AlBN2 (P3m1): adjusting the strain along [1-100] under uniaxial stress to reach a given Young's modulus

Our question concerns AlBN2 (P3m1): what strain along [1-100] under uniaxial stress brings its Young's modulus to 369.39 GPa, give or take 0.40 GPa? To find out, we run PBEsol calculations in Quantum ESPRESSO 7.5. The set of possible settings is fixed: runs can be made at -2.25, -1.5, -0.75 and 0 %, but not at any other value.

We begin with a run at 0 %, which gives 362.53 GPa.
Run one took an extreme setting and fell short. Settings on one side are all that is left. Trying -0.75 % gives 366.51 GPa.
The linear estimate based on the last two runs is about -1.29 %. Since -1.5 % is the nearest setting we have, we run there and find 369.28 GPa.
The result is within the accepted tolerance, so we can stop.